The task: find the share of In replaced by Ga that gives InP (zinc blende) a density of 4.51 g/cm³, within 0.02 g/cm³. We calculate with PBE in Quantum ESPRESSO. The runs exist for 0, 25, 50, 75 and 100 %, and for no other settings.

The search starts at 25 %, with a result of 4.47 g/cm³. We fall short of the target. A second run at 75 % shows the direction. It gives 4.19 g/cm³.

Wrong direction. We switch to 0 % on the other side and get 4.57 g/cm³. We find no suitable setting. The target of 4.51 g/cm³ falls between the results for the neighbouring settings 0 % and 25 %. Both lie outside the tolerance. Of the two, 25 % comes closest with 4.47 g/cm³. Interpolating in a straight line, we estimate the target at about 15 %.